Using PBEsol in Quantum ESPRESSO 7.5, we calculate the Debye temperature of 9 crystals of two elements one by one until a value of 493.16 K, within 20.00 K, is found. Earlier calculations provide the volume per atom of every candidate. These values are collected in the following table.

| candidate | structure | volume per atom (Å³) |
|---|---|---|
| NbP | WC type | 15.6 |
| RbH | rock salt | 26.0 |
| BaHg | CsCl type | 34.3 |
| ZnSe | rock salt | 18.3 |
| MgH2 | Pnma | 8.1 |
| PbF2 | fluorite | 17.1 |
| HfO2 | Pca2_1 | 11.0 |
| ZnAu3 | Cu3Au type | 16.2 |
| WS2 | Fd-3m | 16.8 |

Earlier results for crystals of two elements show that those with a larger volume per atom mostly have a lower Debye temperature. We use this to guide the choice among the candidates.

The first candidate is ZnAu3. Its Debye temperature is 155.11 K. Since the value is too low, we choose MgH2, which has a smaller volume per atom of 8.1 Å³. The calculation yields 700.69 K. From a straight line through the two latest results, the target should be near a volume per atom of 11.2 Å³. The nearest candidate left is HfO2, at 11.0 Å³, with a result of 499.59 K. This crystal therefore meets the target of 493.16 K within the tolerance, and the search ends after three runs.